Finding the pressure at which NbInO4 (P-4m2) reaches a given volume per atom

Problem: find the pressure for which the volume per atom of NbInO4 (P-4m2) equals 11.084 Å³ within a tolerance of 0.020 Å³. Calculations use PBEsol in GPAW. Consider only 0, 2, 4 and 6 GPa, since runs at any other setting are not possible here.

The run at 6 GPa returns 10.749 Å³. With the value too low, the next setting is chosen on the side indicated by the fact that pressure lowers the volume per atom. This is 2 GPa, and the result is 10.974 Å³. A linear estimate based on the last two runs gives about 0.0 GPa. At 0 GPa, the nearest available setting, the result is 11.098 Å³. The value is accepted. In total, three runs were made.